**Finding the strain along [100] under uniaxial stress that gives Al5InSb6 (C222) a chosen minimum direct gap**

Target: a minimum direct gap of 1.64 eV for Al5InSb6 (C222), within 0.01 eV. The setting to vary is the strain along [100] under uniaxial stress. All runs use HSE06@PBE in GPAW. The crystal structures were relaxed beforehand with PBEsol. Settings are fixed in advance. They are 0, +1.2, +2.4 and +3.6 %, and runs are possible at these only.

The search starts at 0 %. The result is 1.76 eV. Run one sat at the edge of the available settings. It came out too high. The remaining candidates all lie on one side. Next is +1.2 %. Its value is 1.71 eV.

The last two runs define a straight line. It meets the target near +2.9 %. The run is made at +2.4 %, the nearest setting, and gives 1.64 eV. The result meets the target of 1.64 eV within the tolerance. The search stops after three runs.